Here the question is which crystal among 14 crystals that contain tin reaches a width of the top valence band of 1.34 eV, within 0.08 eV. We calculate the width of the top valence band candidate by candidate with PBEsol in the unnamed code. From earlier calculations we know the volume per atom of each candidate, and these values are collected in the table that follows.

```
candidate         structure  volume per atom (Å³)
TlSnI3                 Cmcm                 38.44
ZnSnP2         chalcopyrite                 22.28
SnS                GeS type                 22.17
SnO2               P4_2/nmc                 11.40
SnSe               GeS type                 24.46
ZnSnO3                  R3c                 11.27
SnTeO3                  R3c                 15.62
ZnSnO3                  R-3                 11.41
Cd2SnO4                Pbam                 12.64
SnO2                 rutile                 12.18
CsSnI3     cubic perovskite                 46.08
CaSnS3                  R-3                 23.54
HfSnO3                  R-3                 17.33
MgSnO3                  R-3                 11.35
```

The choice of candidates is guided by earlier results for crystals that contain tin, in which a larger volume per atom mostly comes with a larger width of the top valence band.

The first candidate is ZnSnO3 (R3c), and the calculation gives 0.31 eV.

Since we are below the target, the next candidate should have a larger volume per atom. We choose SnSe, whose volume per atom is 24.46 Å³, and get 1.88 eV.

From the last two results, a linear estimate gives a volume per atom of roughly 19.92 Å³. Among the candidates left, SnS is nearest with 22.17 Å³. The result is 2.17 eV.

Against our expectation, the result for SnS moved away from the target, a reminder that the volume per atom is only a rough guide. The search continues. Since we are above the target, the next candidate should have a smaller volume per atom. We choose SnO2 (P4_2/nmc), whose volume per atom is 11.40 Å³, and get 1.32 eV.

That makes this crystal the one sought, and no further candidates need to be checked.